Screening crystals of space group R-3m that contain silver by mean nearest-neighbour distance

This search looks for a mean nearest-neighbour distance of 2.880 Å, within 0.030 Å, among 13 crystals of space group R-3m that contain silver. Each candidate is calculated in turn with PET-OMat-S in UPET.

The following table gives the known mean atomic mass for all candidates.

| candidate | mean atomic mass (u) |
|---|---|
| Li4InAgGe2 | 49 |
| AgBiO2 | 87 |
| CuAg2O2 | 62 |
| Y4InAgHg2 | 122 |
| LiAl2AgPd4 | 74 |
| Ag3Au | 130 |
| La2Ag17 | 111 |
| Li4InAgSi2 | 38 |
| Al2Cu2Ag | 58 |
| InAg | 111 |
| Al2Co2Ag | 56 |
| DyAgS2 | 84 |
| Ag2Bi2SeS3 | 101 |

Previous results on crystals of space group R-3m that contain silver indicate that the mean nearest-neighbour distance is mostly larger where the mean atomic mass is higher. The search relies on this trend.

Al2Cu2Ag is calculated first. The result is 2.609 Å.

Since the value is below the target, we try AgBiO2, with a higher mean atomic mass of 87 u. This gives 2.155 Å.

AgBiO2 does not follow the trend. Its result moves away from the target, so the mean atomic mass is not the sole guide. The search goes on. Since the value is below the target, we try Ag3Au, with a higher mean atomic mass of 130 u. This gives 2.924 Å.

By a linear estimate, the target corresponds to a mean atomic mass of about 128 u. Y4InAgHg2, at 122 u, is the nearest remaining choice. It yields 3.182 Å.

Contrary to the trend, Y4InAgHg2 takes us further from the target. This shows that the mean atomic mass does not decide everything. We continue. Since the value is above the target, we try Ag2Bi2SeS3, with a lower mean atomic mass of 101 u. This gives 2.819 Å.

The result undershoots. A higher mean atomic mass should help, so we take La2Ag17 (111 u). It returns 2.875 Å.

This crystal is therefore the one sought, and the search ends.